For AlAs (zinc blende), runs with PBEsol in GPAW 26.7.0 were used to locate the share of As replaced by P that gives a volume per atom of 21.36 Å³ ± 0.10 Å³. Calculations are available only at the following settings: 0, 16.7, 66.7, 83.3 and 100 %.

The run at 0 %, the first of the series, gives 22.96 Å³.

A value that is too high at the outermost setting leaves only one direction open. This was the outcome of the first run, and the search continued with 66.7 %, which gave 21.30 Å³. As the result falls within the tolerance, the search is complete.